### How the strain along [001] under uniaxial stress changes the uniaxial stress of Cs2SrV4O12 (P4/mmm)

Here is our question. At which strain along [001] under uniaxial stress does the uniaxial stress of Cs2SrV4O12 (P4/mmm) reach 0.903 GPa, within 0.200 GPa? We answer it with PBEsol calculations in VASP. Keep in mind that only a few settings are available. They are -3, -1.5, +1.5 and +3 %.

Our starting point is -1.5 %. There the calculation gives -0.950 GPa. The current value is too low. Here the physics helps, since more stretching needs more tensile stress. The next setting is therefore +3 %. It gives 1.777 GPa. A linear estimate from the last two runs points to about +1.6 %. We cannot use that exact value. The closest setting is +1.5 %, and it gives 0.905 GPa. This is within the tolerance. So the search stops here.

Let us gather all the runs in one place. The table below shows them in the order they were made.

| strain (%) | uniaxial stress (GPa) |
|---|---|
| -1.5 | -0.950 |
| 3 | 1.777 |
| 1.5 | 0.905 |